**Which strain along [010] under uniaxial stress gives TiWO5 (Pmn2_1) the wanted volume per atom**

At which strain along [010] under uniaxial stress does the volume per atom of TiWO5 (Pmn2_1) reach 13.671 Å³, within 0.020 Å³? We answer this with PBE calculations in the unnamed plane-wave code. The search is limited to the settings -2, -1, 0, +1 and +2 %.

The first run, at 0 %, gives 13.538 Å³. The current result is too low, and stretching a crystal usually gives it more volume. The next run therefore uses +2 % and yields 13.718 Å³. The target lies between the results at 0 % and +2 %, so the next run uses +1 %, between the two. It gives 13.627 Å³. Both neighbouring settings, +1 % and +2 %, miss the tolerance, although their results lie on either side of the target of 13.671 Å³. Of the two, +1 % is closer, with 13.627 Å³. A linear estimate puts the target at about +1.5 %.